The task here is to pick out, from 12 crystals that contain yttrium, one with a longitudinal speed of sound of 3.894 km/s to within 0.100 km/s. The longitudinal speed of sound is calculated one crystal after another, using MACE-MPA-0 in MACE 0.3.16. From earlier calculations, the mean nearest-neighbour distance of each candidate is already known:

| candidate | mean nearest-neighbour distance (Å) |
|---|---|
| Y2TaNbO8 (Immm) | 2.037 |
| LaYTaNbO8 (C2) | 1.990 |
| LaYTa2O8 (C2) | 1.991 |
| YInN2 (P4/mmm) | 2.404 |
| LiYSO (P3m1) | 2.194 |
| YSc4In3N8 (Pm) | 2.270 |
| YScSi2O7 (C2) | 1.741 |
| YInS2 (R3m) | 2.863 |
| Li2YScS4 (C2/m) | 2.626 |
| YAg (CsCl type) | 3.164 |
| YSc2Al2P5 (R3m) | 2.601 |
| YTaGe2 (Pmc2_1) | 2.698 |

The choice leans on earlier results for crystals that contain yttrium, where a larger mean nearest-neighbour distance has mostly meant a lower longitudinal speed of sound.

I started with LaYTaNbO8, which gives a longitudinal speed of sound of 5.634 km/s. That's too high, so next is a crystal with a larger mean nearest-neighbour distance: YSc2Al2P5, at 2.601 Å. It gives 6.766 km/s. Against the rule of thumb, YSc2Al2P5 moved away from the target. Mean nearest-neighbour distance is a guide, not the whole story. Since the last result is too high, tried YAg (a larger mean nearest-neighbour distance, 3.164 Å) and got 3.889 km/s. That is the one. Finished after three runs.